Locating a required change in volume per atom among silicon-doped crystals that contain nitrogen

Exercise: which of 11 silicon-doped crystals that contain nitrogen has a change in volume per atom of 4.270 %, within 0.200 %? The change in volume per atom is calculated with MACE-MPA-0 in MACE, one candidate at a time. From earlier calculations, the candidates have the following values of distance to the site's neighbours.

\begin{tabular}{lrrr}
\hline
candidate & crystal structure & defect & mean distance to neighbours (Å) \\
\hline
GaInN2 & P3m1 & Si-doped, +0.75\% biaxial strain in the (0001) plane, cell of 36 atoms & 2.354 \\
Sc3InN4 & P4/mmm & Si-doped, −2.4\% biaxial strain in the (001) plane, cell of 32 atoms & 2.516 \\
SrN6 & Fddd & Si-doped, cell of 42 atoms & 1.629 \\
MgGeN2 & Pna2\_1 & Si-doped, cell of 32 atoms & 2.371 \\
GaInSbN & R3m & Si-doped, cell of 28 atoms & 1.744 \\
AlGa5P3N3 & P3m1 & Si-doped, cell of 36 atoms & 2.467 \\
YN & P6\_3/mmc & Si-doped, cell of 48 atoms & 2.636 \\
ScAl2N3 & P6\_3mc & Si-doped, cell of 36 atoms & 1.768 \\
Al3NO3 & R-3m & Si-doped, cell of 28 atoms & 2.297 \\
AlIn3N4 & Cm & Si-doped, cell of 32 atoms & 2.420 \\
ScAlN2 & R3m & Si-doped, cell of 28 atoms & 2.446 \\
\hline
\end{tabular}

Earlier results for silicon-doped crystals that contain nitrogen show distance to the site's neighbours and change in volume per atom mostly rising together: a larger distance to the site's neighbours, a larger change in volume per atom. The next candidate is chosen accordingly.

We start with Si-doped SrN6: 1.474 %. To bring the value up, we choose a larger distance to the site's neighbours. Si-doped ScAl2N3 has 1.768 Å and gives -2.622 %. Si-doped ScAl2N3 goes the wrong way, contrary to the rule of thumb. So distance to the site's neighbours is not the whole story. We go on. To bring the value up, we choose a larger distance to the site's neighbours. Si-doped AlGa5P3N3 has 2.467 Å and gives 5.308 %. Linear estimate from the last two results: a distance to the site's neighbours of about 2.376 Å. The closest remaining candidate is Si-doped MgGeN2, at 2.371 Å. It gives 4.172 %. Si-doped MgGeN2 meets the target with 4.172 %, after four runs.